The target is a density of 4.211 g/cm³ for ZnS (P6_3mc), with a tolerance of 0.010 g/cm³. The setting varied is pressure, and each point is calculated with PBEsol in the unnamed code. No settings other than 0, 1.5, 3 and 4.5 GPa can be run.

A first calculation at 4.5 GPa returns 4.431 g/cm³. Because pressure raises the density, a value that is too high points to 3 GPa as the next setting. That run gives 4.361 g/cm³. The last two runs, joined by a straight line, point to about -0.2 GPa. At 0 GPa, the nearest setting available, the result is 4.210 g/cm³. The tolerance is met, and the search concludes.